There are 12 crystals of three elements to choose from. We look for one with a maximum zone-centre phonon frequency without LO shift of 692.90 cm⁻¹, within 20.00 cm⁻¹, calculating one candidate at a time with PET-MAD-S 1.6 in UPET.

The table below lists the bulk modulus of each candidate, as known from earlier calculations.

\begin{tabular}{lrr}
\hline
candidate & structure & bulk modulus (GPa) \\
\hline
GeSn2Pb & R3m & 42 \\
ZrRuSi2 & Pmc2\_1 & 147 \\
Si6GeSn3 & R3m & 67 \\
TiAl2W & P4/mmm & 147 \\
Sc5GaN6 & P-6m2 & 159 \\
GaIn3N4 & Pm & 149 \\
TaMoC2 & P-6 & 285 \\
NaAgCl2 & P4/mmm & 39 \\
Hg5TeS4 & I-4m2 & 50 \\
Cd2Hg5Se7 & R3m & 47 \\
GeSn5C4 & Imm2 & 106 \\
Li4IN & R-3m & 37 \\
\hline
\end{tabular}

In earlier results for crystals of three elements, the bulk modulus and the maximum zone-centre phonon frequency without LO shift mostly rise together, so a higher bulk modulus points to a higher maximum zone-centre phonon frequency without LO shift. This rule informs the choice. We begin with GaIn3N4, which gives 622.71 cm⁻¹. Since the value is too low, the next candidate should have a higher bulk modulus. For Sc5GaN6 (159 GPa), the result is 685.10 cm⁻¹. This meets the target of 692.90 cm⁻¹ within the tolerance. The crystal sought has been found after two runs.